The question is which of 9 crystals of space group P-3m1 that contain nitrogen has a lattice parameter a of 3.362 Å, within 0.010 Å. The lattice parameter a is calculated one candidate at a time with r2SCAN+rVV10 in the unnamed code. For every candidate, the mean atomic mass is known in advance. It is listed below.

| candidate | mean atomic mass (u) |
|---|---|
| Li2SnN2 | 32 |
| ScBN2 | 21 |
| YSc2N3 | 37 |
| InBN2 | 38 |
| Al2PN | 25 |
| YIn2N3 | 60 |
| YAl2N3 | 31 |
| Ga2PN | 46 |
| YGa2N3 | 45 |

For crystals of space group P-3m1 that contain nitrogen, earlier results link the mean atomic mass and the lattice parameter a. Where the mean atomic mass is higher, the lattice parameter a is mostly larger. This guides the selection. Candidate one is Al2PN. Its calculated lattice parameter a is 2.977 Å. This is too low. A crystal with a higher mean atomic mass is next: YGa2N3, with 45 u. It gives 3.177 Å. The target is higher than this result. A candidate with a higher mean atomic mass is therefore chosen. YIn2N3, at 60 u, gives 3.369 Å. The tolerance is met by this crystal. The search took three runs in total.